# Pressure needed for a target minimum direct gap in Zn4TeSe2S (Pmm2)

Target: a minimum direct gap of 0.985 eV for Zn4TeSe2S (Pmm2), within 0.010 eV. Setting varied: pressure. Method: PBEsol in VASP. The data set covers 0, 1, 2 and 4 GPa and no other settings.

The search begins at 0 GPa, with a result of 0.932 eV. The first result, from an end setting, was too low. Settings on one side are all that is left. We try 2 GPa next. The result is 1.035 eV.

The last two runs give a linear estimate of about 1.0 GPa. The next run is at 1 GPa, the nearest available setting. It gives 0.986 eV. That is within the tolerance. In total the search took three runs.

Each run described above appears in the table below, in order.

| pressure (GPa) | minimum direct gap (eV) |
|---|---|
| 0 | 0.932 |
| 2 | 1.035 |
| 1 | 0.986 |